At what biaxial strain in the (001) plane does the density of ZrH (P4_2/mmc) come to 6.073 g/cm³, within 0.006 g/cm³? This is settled by calculations with Quantum ESPRESSO using LDA. Because runs can be performed only at -0.8, 0, +0.8 and +1.6 %, the discussion that follows is confined to these settings.

A calculation at 0 % provides the starting value of 6.159 g/cm³. The result so far was too high, and since stretching a crystal usually lowers its density, the next run used +1.6 %, which gave 6.074 g/cm³. As this result falls within the tolerance around the target of 6.073 g/cm³, the search stopped at this point.